The aim is to find the strain along [010] under uniaxial stress at which AlGaIn2SbAs3 (Pmm2) has a transverse strain of -0.285 %, within 0.050 %. The transverse strain is calculated with PBEsol in GPAW. Calculations are available only at -2, -1, +1 and +2 %.

We start at -1 %, which gives 0.269 %. So far the value is too high. The next setting, +2 %, is chosen on the side indicated by the fact that a crystal that is stretched in one direction usually shrinks across it, and it gives -0.547 %. A straight line through the last two runs reaches the target at about +1.0 %. The nearest available setting is +1 %, which gives -0.272 %. This meets the target of -0.285 % within the tolerance, and no further runs are needed.